Using PBE in GPAW 26.7.0, I searched 12 sheets that contain tin for an effective electron mass of 0.52 mₑ, within 0.03 mₑ, one calculation at a time. Before choosing, it helps to look at the minimum direct gap of the candidates, which earlier calculations have already supplied. The table below gathers them.

```
candidate    minimum direct gap (eV)
InSnBiTe4                       0.66
ScSnSbTe4                       0.61
Mg2SnSe6S                       1.67
MgSnBr6                         2.12
Sn2BrN                          0.76
GeSn2Se3S3                      1.08
SnSe2                           1.12
Hf2SnSeS5                       1.27
Ge5Sn3Se5S3                     1.17
PtSnS4                          1.72
ZnSnBr6                         2.02
Zr2SnS6                         1.12
```

In earlier results for sheets that contain tin, a larger minimum direct gap is mostly paired with a larger effective electron mass. I used that pattern to decide which candidate to try. I began with SnSe2 and got 0.33 mₑ. Since the value is too low, I chose Hf2SnSeS5, with a minimum direct gap of 1.27 eV, which is larger. The result is 0.46 mₑ. The value is too low, so the next candidate has a larger minimum direct gap: Mg2SnSe6S, at 1.67 eV, giving 0.53 mₑ. That value is what I was looking for, so the search ends with this crystal.